The question for Sc2AlInN4 (C2/m) is at which strain along [100] under uniaxial stress its minimum direct gap reaches 1.67 eV, within 0.01 eV. We answer it with AM05 calculations in Quantum ESPRESSO. These calculations start from structures relaxed with PBE, not with the method used for the properties themselves. The calculations can only be run at the following settings: 0, +0.8, +1.6 and +2.4 %.

Our first run is at 0 %. It gives 1.80 eV. Since the first run, made at the end of the range, gave a value that was too high, every setting that could lower it lies on the same side. We take +1.6 % next and find 1.71 eV. Drawing a straight line through the last two results, we expect the target near +2.31 %. We run the closest available setting, +2.4 %, and obtain 1.67 eV. Since this lies within the tolerance, no further runs are needed. In total the search took three runs.